The question here is which pressure brings the shortest interatomic distance of AgI (rock salt) to 3.094 Å, within 0.006 Å. We answer it with PBE calculations in the unnamed code. The possible settings are -2, -1, 0, 0.9, 2.1, 4.5, 9, 15, 22.5 and 30 GPa. Runs at other values are not an option.

The search opens at 0 GPa, with a result of 3.079 Å. Physics gives a clear hint here, since pressure usually brings the atoms closer together. As the value so far is too low, the next step is −1 GPa, which yields 3.111 Å. Neither −1 GPa nor 0 GPa works. These neighbouring settings give results on either side of the target of 3.094 Å, but both fall outside the tolerance. The best we can do is 0 GPa, which gives 3.079 Å, while a straight line between the two results crosses the target at about −0.47 GPa.